**Which pressure brings the lattice parameter a of Ge2Sn2Se3S (Pm) to a set value?**

For Ge2Sn2Se3S (Pm), find the pressure that gives a lattice parameter a of 4.3529 Å, to within 0.0100 Å. You compute each setting with rev-vdW-DF2 in VASP. For this task, you pick your runs from 0, 1.5, 3 and 4.5 GPa and from nothing else.

You start at 0 GPa and obtain 4.4575 Å. So far the result is too high. We know that pressure usually shortens the lattice parameters. This tells us which side to search, and the next run uses 3 GPa, which gives 4.2846 Å. From a linear estimate, the target lies at about 1.8 GPa. You run the nearest setting, 1.5 GPa, which gives 4.3559 Å. That meets the target within the tolerance. The search ends here, after three runs.